This search targets a mean nearest-neighbour distance of 2.2780 Å, within 0.0020 Å, for ZrHf4C4O (R3m). The variable is the strain along [1-100] under uniaxial stress, and PBE calculations in VASP supply each value. Runs are available at -0.8, 0, +0.8 and +1.6 % and at no other settings.

We begin at -0.8 % and obtain 2.2741 Å.

The value so far is too low. Since stretching a crystal usually moves its atoms apart, the search moves to +0.8 %, which gives 2.2830 Å.

The two most recent runs define a straight line that meets the target at about -0.10 %. The run at 0 %, the nearest available setting, gives 2.2827 Å.

Between the adjacent settings -0.8 % and 0 %, the result passes through 2.2780 Å, but neither setting comes within the tolerance. Of the two, -0.8 % lies closer, giving 2.2741 Å. Interpolating linearly, the target corresponds to roughly -0.44 %.